# Looking through crystals that contain zinc for the required density of states near the Fermi level

This search covers 14 crystals that contain zinc. The target is a density of states near the Fermi level of 0.67 states/eV per atom, with a tolerance of 0.03 states/eV per atom, and I calculate the candidates singly with rSCAN in VASP 6.6.1. All structures were relaxed beforehand with PBEsol, and I kept them fixed for the calculations reported here. Here is the mean atomic mass of every candidate, known in advance.

| candidate | structure | mean atomic mass (u) |
|---|---|---|
| ZnGeAsP | P3m1 | 61 |
| NbZnNi2 | P4/mmm | 69 |
| ZnCuSi2 | Pmn2_1 | 46 |
| ZnAgPt2 | P4/mmm | 141 |
| ZnNiSb | half-Heusler | 82 |
| Zn3Au3GeSn | Pm | 122 |
| Zn5In3 | P3m1 | 84 |
| ZnCoTe2 | P-3m1 | 95 |
| Zr2ZnCuSi4 | P-4m2 | 53 |
| ZnCd2Pt | P4/mmm | 121 |
| Zn3Pd3GeSn | Pm | 88 |
| ZnBe3TeO3 | Pm | 34 |
| GdZn | CsCl type | 111 |
| ZrTaZnPt | P4mm | 133 |

Among crystals that contain zinc, earlier results show that a higher mean atomic mass mostly goes with a higher density of states near the Fermi level. I let this guide which candidate to try.

The first calculation, for ZrTaZnPt, gives 0.83 states/eV per atom. Since the result is too high, I moved to GdZn, whose mean atomic mass is lower at 111 u. The result is 0.67 states/eV per atom. This crystal is the one that matches the target of 0.67 states/eV per atom, so the search is complete.